In this example we want to find the thickness of a film with (110) faces at which the density of states near the Fermi level of MoSiGe (I4mm) comes to 0.733 states/eV per atom, within 0.003 states/eV per atom. We answer this with calculations using PBE in VASP. Only 4.6, 7, 9.3 and 11.6 Å are available as settings for the runs, and any answer must be chosen from among them.

To get started, we calculate at 4.6 Å and obtain 0.741 states/eV per atom. Since the first run sat at the edge of the available settings and its value was too high, all remaining candidates lie on one side. Of these, 9.3 Å comes next, and it gives 0.583 states/eV per atom.

Since the results at 4.6 Å and 9.3 Å fall on either side of the target, we try 7 Å, a setting between the two, and get 0.734 states/eV per atom. That result is close enough to the target, 0.733 states/eV per atom, and the search ends after three runs.